# Finding the strain along [110] under uniaxial stress that gives MgSiP2 (I-42d) a chosen effective hole mass

The question is at which strain along [110] under uniaxial stress the effective hole mass of MgSiP2 (I-42d) reaches 0.420 mₑ, within 0.004 mₑ. Calculations with MS-B86bl in VASP 6.6.1 answer it. These calculations start from structures relaxed with HSE06. Runs are available only at the following settings: -4.5, -3, -1.5 and 0 %.

At 0 % the result is 0.392 mₑ. The opening run used the extreme setting at one end. Its value lay below the target. The remaining candidates all lie on one side of it. Of these, -3 % comes next. It yields 0.417 mₑ. This value counts as a match for the target of 0.420 mₑ. The search ends here.